# Effect of biaxial strain in the (001) plane on the in-plane stress of Si5GeN8 (Pm)

Calculations with PBE in Quantum ESPRESSO 7.5 locate the biaxial strain in the (001) plane that brings the in-plane stress of Si5GeN8 (Pm) to 6.563 GPa, within 0.600 GPa. Values exist only at -1.5, -0.75, +0.75 and +1.5 %, with no intermediate settings.

The search starts at -0.75 %, with -3.280 GPa. The value so far is too low. Since more stretching needs more tensile stress, the next run uses +0.75 %, which gives 3.166 GPa.

By a straight line through the two latest runs, the target lies at about +1.54 %, so +1.5 % is next, giving 6.192 GPa. With 6.192 GPa at +1.5 %, the target of 6.563 GPa is met in three runs.